Protocol: finding a chosen substitution energy within a set of point defects in crystals that contain copper

Target: a substitution energy of -1.317 eV, within 0.100 eV, among 8 point defects in crystals that contain copper. Method: PET-MAD-S 1.6+D3(BJ) in UPET 0.3.1, one candidate per run.

The following values of distance to the site's neighbours come from earlier calculations on the candidates.

| candidate | crystal structure | defect | mean distance to neighbours (Å) |
|---|---|---|---|
| Cu3PSe4 | I-42m | Si-doped, cell of 32 atoms | 2.29 |
| InCuTe2 | I-42d | Cd-doped, cell of 32 atoms | 2.80 |
| GaCuTe2 | I-42d | Ge-doped, cell of 32 atoms | 2.68 |
| GaInCu2Se4 | I-4 | Sn-doped, cell of 32 atoms | 2.61 |
| CuAuO | Cmme | Zn-doped, cell of 24 atoms | 1.87 |
| Cu2ZnSnS4 | I-4 | Cd-doped, cell of 32 atoms | 2.51 |
| GaCuSe2 | I-42d | Zn-doped, cell of 40 atoms | 2.45 |
| CdCu2SnSe4 | I-42m | P-doped, cell of 32 atoms | 2.35 |

A guide for the search comes from earlier results for point defects in crystals that contain copper. Within this group, a larger distance to the site's neighbours mostly goes with a higher substitution energy.

1. The first run is for Cd-doped Cu2ZnSnS4 and gives -0.058 eV.
2. The result lies above the target, which points to a smaller distance to the site's neighbours. The next candidate is P-doped CdCu2SnSe4, with 2.35 Å, and it gives 0.944 eV.
3. The rule of thumb fails for P-doped CdCu2SnSe4, whose result moved away from the target. The distance to the site's neighbours is not all that counts, and further candidates are tried. Since the value is too high, the next crystal should have a smaller distance to the site's neighbours. The choice is Zn-doped CuAuO, at 1.87 Å, and it yields -1.258 eV.

This crystal is the one that was looked for, so the search ends here.